The question considered here is which biaxial strain in the (001) plane brings the mean nearest-neighbour distance of HfO2 (P2_1/c) to 2.037 Å, to within 0.002 Å. It is answered by calculations in VASP with PBEsol. Runs were possible at -2.25, -1.5, -0.75 and 0 % only, and the discussion below is confined to these settings.

A first run is made at 0 %, yielding 2.065 Å. At -1.5 %, the calculation gives 2.044 Å. This setting was selected because the preceding value was too high and because stretching a crystal usually moves its atoms apart. From the last two runs, a linear estimate gives about -2.00 %. Of the available settings, -2.25 % lies closest, and it yields 2.033 Å. Although the target of 2.037 Å falls between the results obtained for -2.25 % and -1.5 %, which are neighbouring settings, neither result lies within the tolerance. Of the two, -2.25 % comes closest, giving 2.033 Å. A straight line drawn between the two results would meet the target at roughly -1.98 %.